The task is to determine the biaxial strain in the (010) plane at which the minimum direct gap of W3MoSe8 (Pmm2) reaches 1.13 eV, within 0.01 eV. This is addressed by calculations with vdW-DF in SIESTA. Prior to these calculations, all structures were relaxed with PBE+D3(BJ). Calculations are available only at the following settings: -1.5, -0.75, 0, +0.75 and +1.5 %.

A first calculation at 0 % yields 1.18 eV. Since the result exceeds the target and the direction is not yet known, a further run is made at -1.5 %, giving 1.09 eV. From a straight line through the previous two points, the target should be reached at roughly -0.83 %. The next run, at -0.75 %, gives 1.13 eV. This satisfies the tolerance, and the search is concluded.